This section determines, by vdW-DF-cx calculations in SIESTA, the pressure for which the volume per atom of ZrNCl (R-3m) is 16.907 Å³, within 0.100 Å³. The admissible settings for a run are limited to 0, 1.5, 3 and 4.5 GPa.

The initial run is made at 4.5 GPa and gives 15.973 Å³.

At this stage the result was too low. It is known that pressure lowers the volume per atom. Accordingly, the search moved to 3 GPa, where the calculated value was 16.240 Å³.

Drawing a straight line through the two latest results gives about −0.7 GPa for the target. The run is made at 0 GPa, the nearest available setting, and yields 17.114 Å³.

With the target bracketed by the runs at 0 GPa and 3 GPa, the next run is placed at 1.5 GPa, giving 16.584 Å³.

Between the adjacent settings 0 GPa and 1.5 GPa the calculated value passes the target of 16.907 Å³, but neither result is within the tolerance. Interpolating linearly gives an estimated setting of about 0.6 GPa. The closest result obtained is that for 0 GPa, 17.114 Å³.